# Adjusting biaxial strain in the (0001) plane to reach a set density for Ti3GeC2 (P6_3/mmc)

For Ti3GeC2 (P6_3/mmc), the biaxial strain in the (0001) plane that gives a density of 5.278 g/cm³, within 0.020 g/cm³, is sought here with PBE in VASP. Calculations can be carried out only at the following settings: -2.4, -1.2, 0, +1.2 and +2.4 %.

Starting at 0 %, the result is 5.366 g/cm³.

Physically, stretching a crystal usually lowers its density. The value so far being too high, the next run uses +2.4 % and produces 5.184 g/cm³.

From a linear estimate through the last two runs, the target lies near +1.2 %. The run at +1.2 %, the closest available, gives 5.273 g/cm³.

That result lies within the tolerance, so the search stops here after three runs.